Here's a search through 11 crystals of space group R3m that contain sulfur for a transverse speed of sound of 1.97 km/s (tolerance 0.05 km/s). Each transverse speed of sound is a PET-OMAD-S calculation in UPET 0.3.1, done one candidate at a time.

The table below lists the mean nearest-neighbour distance of each candidate, as known from earlier calculations.

```
candidate	mean nearest-neighbour distance (Å)
Mg4Te2SeS	2.5949
InCdPS	2.5238
Zn2TeS	2.3990
Cs4SnTeS3	2.9638
MgHgS2	2.4709
Cd5Te2Se2S	2.6499
Hg2TeS	2.6098
InCdSbS	2.6107
Mg3Zn4HgS8	2.3555
Cd2TeS	2.5957
BeCdSeS	2.2273
```

Among crystals of space group R3m that contain sulfur, the earlier data show mean nearest-neighbour distance and transverse speed of sound mostly moving in opposite directions: a larger mean nearest-neighbour distance usually means a lower transverse speed of sound. The choice of candidates follows that.

I started with InCdPS, which gives 2.27 km/s. That's too high, so next is a crystal with a larger mean nearest-neighbour distance: Cd5Te2Se2S, at 2.6499 Å. It gives 1.63 km/s. The linear estimate from the last two results is a mean nearest-neighbour distance of about 2.5829 Å. Mg4Te2SeS comes closest among those left, with 2.5949 Å, and gives 1.99 km/s. This one meets the target of 1.97 km/s, so the search ends here after three runs.